To find the biaxial strain in the (001) plane at which the in-plane stress of Co2Pt3Si10 (I4/mmm) comes to 3.6 GPa (within 0.4 GPa), I did a series of r2SCAN calculations with VASP. Runs are possible at -2.4, -1.2, +1.2 and +2.4 % and at no setting in between.

The run at -1.2 % came first, with -2.1 GPa. With the current value too low, and given that more stretching needs more tensile stress, the sensible next step was +1.2 %. It produced 2.1 GPa. Drawing a straight line through the last two results puts the target near +2.1 %, so I went to the closest setting, +2.4 %, and got 3.8 GPa. With that, the target of 3.6 GPa is met within the tolerance, and the search is done.